**The shear strain between [001] and [110] at which Li4Br3Cl (Pm-3m) reaches a target band gap**

The aim is to find the shear strain between [001] and [110] that gives Li4Br3Cl (Pm-3m) a band gap of 6.25 eV, to within 0.01 eV. We run calculations with HSE06@PBE in GPAW 26.7.0 to find it. The structures used here come from an earlier relaxation with PBE. Only the following settings are possible for the runs: 0, +1.12, +2.25 and +3.38 %.

The first run is at +3.38 %. It gives 6.21 eV. The search started at one end of the range, and the result was too low. That leaves only the settings on one side. I chose +1.12 % for the next run. The result was 6.29 eV. Fitting a straight line to the last two runs, we expect the target at about +2.2 %. We run at +2.25 %, as close as we can get. The result is 6.25 eV. So the target of 6.25 eV is met within the tolerance. It took three runs.